To find which of 13 crystals of three elements reaches a maximum zone-centre phonon frequency without LO shift of 89 cm⁻¹ within 20 cm⁻¹, candidates are calculated in turn with SevenNet-l3i5 in SevenNet. The mean nearest-neighbour distance of each candidate is already known from earlier calculations and is listed in the table below.

| candidate | structure | mean nearest-neighbour distance (Å) |
|---|---|---|
| AlFe3C | Pm-3m | 2.03 |
| HfNiO3 | R3c | 2.05 |
| Co4NiRu3 | Amm2 | 2.49 |
| ZnCuO2 | P-4m2 | 1.99 |
| CaAl2In2 | Imm2 | 2.84 |
| AlInS3 | R32 | 2.48 |
| In6Br5Cl | C2/m | 3.31 |
| HfWO5 | Cc | 1.90 |
| LiAg2As | Heusler | 2.82 |
| AlCoAg | R3m | 2.54 |
| Ca2Ge3O8 | C2/m | 1.97 |
| Hf7NbC4 | R3m | 2.23 |
| AlCo2Mo | P4/mmm | 2.53 |

Among crystals of three elements, a larger mean nearest-neighbour distance has mostly gone together with a lower maximum zone-centre phonon frequency without LO shift in earlier results, and the search uses this as a guide.

For CaAl2In2, the first candidate, the result is 291 cm⁻¹. As the result exceeds the target, we turn to a crystal with a larger mean nearest-neighbour distance, namely In6Br5Cl (3.31 Å), which yields 80 cm⁻¹. Its result matches the target of 89 cm⁻¹ within the tolerance, so the search stops after two runs with this crystal.